The question here is which biaxial strain in the (0001) plane gives Ti3Co3Si2Ge (P-62m) a volume per atom of 13.395 Å³, within 0.020 Å³. It is answered by a series of PBE calculations in GPAW. Calculations are available only at the settings -1.6, -0.8, 0, +0.8 and +1.6 %.

The search begins at 0 %, where the result is 13.296 Å³.

The value so far is too low. Since stretching a crystal usually gives it more volume, the next run used +1.6 %, which gave 13.511 Å³.

The last two results, joined by a straight line, point to about +0.74 %. Since the nearest available setting is +0.8 %, the next run is made there. It gives 13.406 Å³.

This is close enough to the target of 13.395 Å³, and the search stops.